Which of 11 crystals that contain hafnium has a maximum zone-centre phonon frequency without LO shift of 159.4 cm⁻¹, within 20.0 cm⁻¹? The maximum zone-centre phonon frequency without LO shift is calculated with r2SCAN in VASP for one candidate at a time.

Volume per atom from earlier calculations, by candidate:

| candidate | structure | volume per atom (Å³) |
|---|---|---|
| ZrHfSi2 | P4/mmm | 19.37 |
| ZrHf3O8 | Cmmm | 10.72 |
| HfTaC2 | P4/mmm | 11.71 |
| HfNiSi | half-Heusler | 15.78 |
| HfPtSi | half-Heusler | 18.57 |
| HfPdSi | half-Heusler | 18.28 |
| HfOs | CsCl type | 17.00 |
| HfPtSi | Pnma | 15.96 |
| HfPtSn | half-Heusler | 21.22 |
| HfO2 | rutile | 12.40 |
| Hf2WC3 | I4/mmm | 11.63 |

Among crystals that contain hafnium, a larger volume per atom mostly goes with a lower maximum zone-centre phonon frequency without LO shift, according to earlier results. The search uses this.

Starting with HfPdSi, the calculation gives 268.7 cm⁻¹. Too high. Next is ZrHfSi2, with the larger volume per atom of 19.37 Å³, giving 355.2 cm⁻¹. ZrHfSi2 moves the value away from the target. The rule of thumb fails here, and volume per atom is not the only factor. The search continues. A candidate with a larger volume per atom should bring the value down. The next one is HfPtSn, whose volume per atom is 21.22 Å³, and it gives 172.6 cm⁻¹. This crystal matches the target of 159.4 cm⁻¹. The search ends after three runs.